At which thickness of a film with (11-20) faces does ZrHf2CN (R3m) have a density of states near the Fermi level of 0.797 states/eV per atom? A deviation of up to 0.010 states/eV per atom is accepted. The search uses PBEsol calculations run in CP2K 2026.2. Before these calculations, all structures were relaxed with r2SCAN. Calculations can be performed at 4.9, 6.5, 8.1 and 9.7 Å and at no other setting.

The first run is made at 9.7 Å. It gives 0.699 states/eV per atom.

The first run used a setting at one end of the range. Its result was too low. Only settings on one side now remain. The next run uses 6.5 Å. It gives 0.796 states/eV per atom.

The tolerance is met. The search concludes with two runs in total.